### Screening crystals of four elements for a given shear modulus

Using SevenNet with SevenNet-l3i5, the shear modulus is calculated for candidates from 12 crystals of four elements, one at a time, until one reaches 49 GPa within 1 GPa.

Earlier calculations give the following values of formation energy for the candidates.

```
candidate    structure  formation energy (eV/atom)
Zr2HfPb3O9        P3m1                      −2.481
Al3InSb2As2       Pmm2                      −0.263
Ca2ZrHfO6       P4/mmm                      −3.155
ZrSiN2O             Cc                      −1.796
Zn7HgSe4S4          Pm                      −0.669
MgZnCdO3            P1                      −1.676
CoNiAu2Sn4        C2/m                      −0.186
Ba2CoNiSe4        P4mm                      −1.124
CsRbSnCl6        F-43m                      −1.543
In3AsPN           P3m1                       0.019
Li2Zn2GaSb          Pm                      −0.276
ZrHf2SnS8          R3m                      −1.042
```

Earlier results for crystals of four elements show that those with a higher formation energy mostly have a lower shear modulus, and this guides the choice of candidates. Al3InSb2As2 is taken first, and its shear modulus is 20 GPa. The value falls short of the target, so the next candidate should have a lower formation energy. CsRbSnCl6, at −1.543 eV/atom, gives 4 GPa. The rule of thumb fails for CsRbSnCl6, whose result lies further from the target, so the formation energy cannot be all that matters. The search continues from here. Since the result is below the target, Ca2ZrHfO6 is chosen next for its lower formation energy of −3.155 eV/atom. Its result is 85 GPa. Drawing a straight line through the two latest results gives a formation energy of about −2.439 eV/atom. Zr2HfPb3O9, with −2.481 eV/atom, is the nearest of those remaining and gives 49 GPa. This meets the target of 49 GPa to within tolerance, and the search among the crystals ends.